We are looking for a crystal among 10 crystals of space group Fm-3m whose density is 3.6 g/cm³ to within 0.2 g/cm³. The density is calculated for one candidate after another, using PET-OMat-S in UPET 0.3.1.

To guide the search, we can use the mean atomic mass of each candidate, which is already known and given in the table.

\begin{tabular}{lr}
\hline
candidate & mean atomic mass (u) \\
\hline
Ga7Mo & 73.00 \\
TiMo3 & 83.93 \\
Ba2CuWO6 & 61.80 \\
MgMnF6 & 24.15 \\
Ni3Pd & 70.62 \\
BaMnF6 & 38.28 \\
BaSrHf2O6 & 67.79 \\
Ba2LaTaO6 & 69.05 \\
Rb2CaMgF6 & 34.93 \\
Ba2ScTaO6 & 59.66 \\
\hline
\end{tabular}

Our choice was guided by earlier results for crystals of space group Fm-3m, which show that those with a higher mean atomic mass mostly also have a higher density.

We start with Ni3Pd. Its density is 9.7 g/cm³.

That is too high. The next candidate should have a lower mean atomic mass, so we choose MgMnF6, with 24.15 u, and obtain 2.8 g/cm³.

The last two results define a straight line, which meets the target at a mean atomic mass of about 29.54 u. Of the remaining candidates, Rb2CaMgF6 with 34.93 u is nearest to this, and it gives 3.6 g/cm³.

So this is the crystal that was sought, and the search ends at this point.